# Searching crystals of space group R-3m for a chosen elastic constant C33

This search goes through 13 crystals of space group R-3m to find one whose elastic constant C33 is 283.8 GPa, within 10.0 GPa. Candidates are run one at a time with MACE-MPA-0 in MACE 0.3.16. Earlier calculations have already provided the mean nearest-neighbour distance of these candidates. They are listed here.

| candidate | mean nearest-neighbour distance (Å) |
|---|---|
| FePd | 2.6905 |
| V5CN4 | 2.0293 |
| Cu3Pd3Sn2 | 2.6815 |
| Zr3NbC2N2 | 2.2870 |
| Co2NiRuSi4 | 2.3788 |
| EuZnSe2 | 2.8303 |
| Mg3ZnSi2O8 | 1.8005 |
| Sc5PN4 | 2.2785 |
| Na2Li2SO | 2.4057 |
| BaPbO2 | 2.3118 |
| CaAg4Sb2 | 2.9024 |
| CuRu | 2.6434 |
| InCo4Ni2Sb | 2.5141 |

The search is guided by a trend seen in earlier results for crystals of space group R-3m. Those with a larger mean nearest-neighbour distance mostly have a lower elastic constant C33.

For the first candidate, CaAg4Sb2, the calculation gives 69.7 GPa. That is too low, so the next candidate has a smaller mean nearest-neighbour distance: Co2NiRuSi4, with 2.3788 Å. It gives 286.9 GPa. That settles it after two runs: this crystal is the one we were looking for.